### Tuning AlGa3B2N6 (Cm) to a set lattice parameter b through the pressure

The lattice parameter b of AlGa3B2N6 (Cm) depends on the pressure. Which pressure gives 2.902 Å, within 0.002 Å? LDA calculations in CP2K are used to find out. Runs are available only at 0, 2.5, 5 and 10 GPa.

Starting at 0 GPa gives 2.949 Å. Current value: too high. It is known that pressure usually shortens the lattice parameters. That points to 5 GPa, which gives 2.924 Å. A linear estimate from the last two runs puts the target at about 9.4 GPa. The next run is at 10 GPa, the nearest setting. Result: 2.901 Å. This meets the target of 2.902 Å. No further runs.